Finding a target band gap among crystals that contain aluminium

Starting from 12 crystals that contain aluminium, candidates were calculated one by one with GLLB-SC in GPAW to find one with a band gap of 9.025 eV, within 0.200 eV. Before these calculations, all structures were relaxed with r2SCAN.

The mean atomic mass of every candidate was already known and is listed below.

| candidate | structure | mean atomic mass (u) |
|---|---|---|
| Y2Al3BN6 | Cm | 29.47 |
| AlGaIn2AsP3 | Amm2 | 61.77 |
| ZnAlInTe2S2 | C2 | 75.21 |
| AlIn2P3 | Imm2 | 58.26 |
| InAlSb2 | R3m | 96.33 |
| AlGa2As3 | Imm2 | 65.20 |
| Al2GaAs3 | Imm2 | 58.08 |
| Al2SiO5 | Pnnm | 20.26 |
| Al5GaP6 | Cm | 32.54 |
| HfAl2Ru | F-43m | 83.38 |
| GaAl3N4 | P3m1 | 25.84 |
| GaAlAs2 | Cm | 61.64 |

Among crystals that contain aluminium, a higher mean atomic mass mostly went with a smaller band gap in earlier results, and the search made use of this.

1. Al5GaP6 was taken as the first candidate. Its band gap was 2.748 eV.
2. This was too low, so a crystal with a lower mean atomic mass came next: Al2SiO5, with a mean atomic mass of 20.26 u. It gave 8.890 eV.

The value was within the tolerance, so this crystal was taken as the result of the search.